We want the biaxial strain in the (001) plane that brings the volume per atom of SnPb3Te3S (P4/mmm) to 30.4 Å³, allowing 0.1 Å³ either way. Calculations with LDA in CP2K settle this. Calculations are only available at the following settings: -0.5, 0, +0.5 and +1 %.

We start at -0.5 %, which gives 29.6 Å³.

So far the result is too low. We know that stretching a crystal usually gives it more volume, and that points the search toward 0 %. The run with 0 % gave 29.8 Å³.

The last step went the right way but not far enough, so we go further, to +0.5 %. That gives 30.1 Å³.

A straight line through the last two runs reaches the target at about +1.00 %. The nearest available setting is +1 %, which gives 30.4 Å³.

That is inside the tolerance for a target of 30.4 Å³, so we stop after four runs.